**Adjusting thickness of a film with (100) faces to reach a target mean nearest-neighbour distance in Sc4AlN5 (C2/m)**

We want the thickness of a film with (100) faces at which Sc4AlN5 (C2/m) has a mean nearest-neighbour distance of 2.0996 Å, to within 0.0070 Å. The runs below use PBE in Quantum ESPRESSO. For this question, the choice is limited to 4.5, 9.1, 13.6 and 18.2 Å, since those are the only settings at which runs are possible.

A first calculation at 4.5 Å returns 1.9699 Å.

We began at the edge of the range of settings, and the value fell short. The search can only continue on the remaining side, and the next candidate is 13.6 Å, giving 2.0956 Å. That meets the target within the tolerance, which ends the search after two runs.